# Locating a crystal with a chosen density of states near the Fermi level among crystals of space group P6_3/mmc that contain oxygen

Among 10 crystals of space group P6_3/mmc that contain oxygen, we look for one with a density of states near the Fermi level of 0.085 states/eV per atom, within 0.020 states/eV per atom, calculating the density of states near the Fermi level with PBEsol in Quantum ESPRESSO for one candidate at a time.

We start from the mean nearest-neighbour distance values of the candidates, which earlier calculations have already provided.

```
candidate  mean nearest-neighbour distance (Å)
NiO                                     1.9614
VCuO2                                   1.8926
YFeO3                                   1.9681
MnSbO3                                  1.9940
InHgO2                                  2.2088
NiAuO2                                  1.9711
GaHgO2                                  2.0858
GaAuO2                                  2.0182
BaCoO3                                  2.0543
NiAgO2                                  1.9711
```

For crystals of space group P6_3/mmc that contain oxygen, earlier results indicate that the density of states near the Fermi level is mostly lower where the mean nearest-neighbour distance is larger. We rely on this when choosing candidates. The search starts with MnSbO3, which gives 0.133 states/eV per atom. The value lies above the target, so we move to GaAuO2, whose larger mean nearest-neighbour distance of 2.0182 Å should help. It gives 0.091 states/eV per atom. The result falls within the tolerance, so this is the crystal the search was after.